### Search over thickness of a film with (110) faces for a target ionisation energy in BN (zinc blende)

The question here is at which thickness of a film with (110) faces the ionisation energy of BN (zinc blende) reaches 6.651 eV, within 0.005 eV. We answer it with calculations using PBE in VASP 6.6.1. Results can be looked up for the settings 5.1, 9, 12.8 and 16.6 Å, but not for any intermediate setting.

The search begins with a run at 5.1 Å. The result is 6.465 eV.

The first run was made at an extreme setting, and the result was below the target. Only one side of the range is left to try. With 12.8 Å the value is 6.662 eV.

The target is now bracketed by 5.1 Å and 12.8 Å. We continue at 9 Å, between these two, which gives 6.649 eV.

That is close enough to the target of 6.651 eV, and the search ends after three runs.